Which strain along [100] under uniaxial stress brings the mean nearest-neighbour distance of BaSrRu2O6 (Amm2) to 2.1121 Å within 0.0006 Å? Runs with PBEsol in VASP answer this. We can only run the calculations at 0, +0.8, +1.6 and +2.4 %.

First run: 0 %, giving 2.1087 Å.
The current value is too low, and stretching a crystal usually moves its atoms apart. We therefore try +0.8 % and get 2.1122 Å.
The result meets the tolerance. We stop here.